Searching among crystals that contain lanthanum for a target maximum zone-centre phonon frequency without LO shift

I searched 12 crystals that contain lanthanum for one with a maximum zone-centre phonon frequency without LO shift of 686 cm⁻¹, allowing 40 cm⁻¹ either way. The maximum zone-centre phonon frequency without LO shift of each candidate came from a separate MACE-MPA-0 calculation in MACE 0.3.16. For each candidate, the mean atomic mass is already known, as listed below.

| candidate | structure | mean atomic mass (u) |
|---|---|---|
| LaGe3 | Cu3Au type | 89 |
| La2AlBiO6 | P4/mmm | 61 |
| LaScB2O6 | R-3 | 30 |
| La4P2Te3 | P-6m2 | 111 |
| LaCN | C2/m | 55 |
| LaTiAl2O6 | I-42m | 34 |
| LaLuTa2O8 | P2 | 67 |
| RbLaBi | I4/mmm | 144 |
| KLaZr2O6 | Pmm2 | 46 |
| CsLaBi | I4/mmm | 160 |
| LaAgPbTeO6 | F-43m | 68 |
| NaLaTi2O6 | P4/mmm | 35 |

Among crystals that contain lanthanum, a higher mean atomic mass has mostly gone with a lower maximum zone-centre phonon frequency without LO shift in earlier results. I used that to guide the choice.

I started with LaCN, which gives 1553 cm⁻¹.

That is too high, so the next candidate should have a higher mean atomic mass: RbLaBi, with a mean atomic mass of 144 u. It gives 102 cm⁻¹.

Drawing a straight line through the last two points, the target should lie near a mean atomic mass of 108 u. The closest remaining candidate is La4P2Te3 at 111 u, which gives 170 cm⁻¹.

That is too low, so the next candidate should have a lower mean atomic mass: La2AlBiO6, with a mean atomic mass of 61 u. It gives 761 cm⁻¹.

From a linear estimate based on the last two results, a mean atomic mass of about 67 u is needed. Among the remaining crystals LaLuTa2O8, at 67 u, is nearest to that. It gives 772 cm⁻¹.

Against expectation, the result for LaLuTa2O8 is further from the target. The mean atomic mass is evidently not the whole story, so the search continues. We need a higher mean atomic mass and take LaAgPbTeO6, with 68 u. It returns 665 cm⁻¹.

This is close enough to the target of 686 cm⁻¹, so the search ends here, after six runs.